Problem: at which biaxial strain in the (001) plane does the in-plane stress of BaS (rock salt) reach -0.6 GPa, within 0.1 GPa? We answer this with calculations using PET-OMAD-S in UPET 0.3.1. The allowed settings are -1, -0.5, +0.5 and +1 %, and no others.

At -1 %, the calculation gives -1.2 GPa.

We have a value that is too low. It is known that more stretching needs more tensile stress. That points the search toward -0.5 %. With -0.5 % we obtain -0.6 GPa.

That is close enough to -0.6 GPa. No further run is needed.